For GaInTeSe (R3m) I looked for the biaxial strain in the (0001) plane that gives a minimum direct gap of 0.413 eV, accepting a deviation of up to 0.030 eV. The calculations were done with RPBE+D3 in GPAW. The settings open to me are -2.4, -1.2, 0, +1.2 and +2.4 %. Nothing in between can be run.

Starting point: +2.4 %, with a result of 0.224 eV.

I began at one end of the available settings. The value was too low, so the only settings left to try were on one side, and I continued with 0 %. It gave 0.405 eV.

This is close enough to the target of 0.413 eV, and the search ends after two runs.